We look for a crystal with a mean nearest-neighbour distance of 1.771 Å, give or take 0.020 Å, among 9 crystals of space group P-4m2. The calculations use revTPSS in VASP and are done for one candidate at a time.

The table below lists the candidates with their mean atomic mass, which is already known.

| candidate | mean atomic mass (u) |
|---|---|
| InBN2 | 38.41 |
| GeSn2Pb4C | 143.86 |
| Al2AsP | 39.96 |
| Al2SbAs | 62.66 |
| LaTaO4 | 63.98 |
| Nb2Co2SiGe | 67.40 |
| GaInP2 | 61.62 |
| B2SbAs | 54.58 |
| Ti2Pt2SiGe | 97.77 |

We can be guided by a trend seen before in crystals of space group P-4m2: those with a higher mean atomic mass mostly have a larger mean nearest-neighbour distance.

1. Our first choice is Al2AsP, which gives 2.404 Å.
2. Too high. We therefore choose InBN2, whose mean atomic mass is lower (38.41 u), and find 1.783 Å.

This is the crystal we were looking for, so the search ends after two runs.